## Which of the films with (001) faces has the ionisation energy we are after?

The task is to find which of 12 films with (001) faces has an ionisation energy of 7.19 eV, within 0.10 eV. We shall calculate the ionisation energy with MS2 in VASP, taking one candidate after another. Before these calculations, the crystal structures were relaxed with a different method, PBEsol.

Earlier calculations give the band gap for every candidate, as shown here.

| candidate | crystal structure | film | band gap (eV) |
|---|---|---|---|
| ZnO(001) | rock salt | 6.4 Å | 0.80 |
| HfO2(001) | P2_1/c | 10.3 Å | 3.91 |
| RbCl(001) | rock salt | 16.4 Å | 5.43 |
| RbTcO4(001) | I4_1/a | 9.8 Å | 3.83 |
| LiF(001) | – | 10 Å, Li at the surface | 7.25 |
| Si5Se2O8(001) | – | 9 Å, Se at the surface | 2.82 |
| PbSe(001) | – | 9 Å, Pb at the surface | 0.91 |
| Si5S2O8(001) | – | 9 Å, S at the surface | 3.36 |
| MgS(001) | rock salt | 5.2 Å | 3.81 |
| Na2Li3F5(001) | – | 10 Å, Na at the surface | 5.94 |
| Ba2PbSe3(001) | – | 9 Å, Ba at the surface | 1.38 |
| Bi2Se3(001) | Pnma | 11.4 Å | 1.25 |

In earlier results for films with (001) faces, the band gap and the ionisation energy mostly rise together, with a larger band gap going with a higher ionisation energy. This tells us which candidate to pick. The search starts with Bi2Se3(001), for which we obtain 5.55 eV. That falls short of the target, so we choose a candidate with a larger band gap, namely HfO2(001) at 3.91 eV. The calculation gives 7.22 eV. This lies within the tolerance, so we have found our crystal after two runs.